Tuning the volume per atom of BaAlGeH (P3m1) through the strain along [0001] under uniaxial stress

The question was which strain along [0001] under uniaxial stress brings the volume per atom of BaAlGeH (P3m1) to 20.87 Å³, give or take 0.02 Å³. I answered it with PBEsol runs in VASP 6.6.1. Keep in mind that the settings are limited to -1.6, -0.8, 0, +0.8 and +1.6 %.

The starting point was -0.8 %, which gave 20.53 Å³. So far the value is too low. Since stretching a crystal usually gives it more volume, the next setting should be +0.8 %. It gives 20.75 Å³. From the last two runs, a linear estimate gives roughly +1.67 %. So I ran +1.6 %, the nearest setting. That gave 20.87 Å³. This lies within the tolerance of the target. The search took three runs.

Below is each run I described, in the same order.

```
strain (%),volume per atom (Å³)
-0.8,20.53
0.8,20.75
1.6,20.87
```